### Search over thickness of a film with (100) faces for a target electron affinity in SnO2 (rutile)

For SnO2 (rutile), the thickness of a film with (100) faces was sought at which the electron affinity equalled 6.462 eV to within 0.020 eV. All runs used PBEsol in VASP 6.6.1. The available runs covered 4.8, 7.2, 9.5 and 11.9 Å, and nothing in between or beyond.

At 11.9 Å, the initial run yielded 6.550 eV. The initial setting was at one end of the range, and the result was too high. All remaining candidates lay on one side of it. The next run used 7.2 Å and gave 6.337 eV.

Since the results at 7.2 Å and 11.9 Å bracketed the target, the next run was at 9.5 Å, between them. This gave 6.459 eV. The tolerance was met, and the search ended here.